**Which biaxial strain in the (11-20) plane puts the volume per atom of CdO (wurtzite) where I want it**

Question for this entry: at which biaxial strain in the (11-20) plane does the volume per atom of CdO (wurtzite) come to 17.332 Å³ (within 0.020 Å³)? I answer it with PET-OMat-S runs in UPET. Runs are possible at -2, -1, 0, +1 and +2 % and at no other setting.

First setting tried: 0 %. Result: 17.077 Å³.

So far the result is too low. I know that stretching a crystal usually gives it more volume, so the next setting to try was +1 %. It gave 17.210 Å³.

The last two runs, joined by a straight line, point to about +1.9 %. The closest I can take is +2 %, which gives 17.336 Å³.

+2 % gives 17.336 Å³ and meets the target of 17.332 Å³. Total: three runs.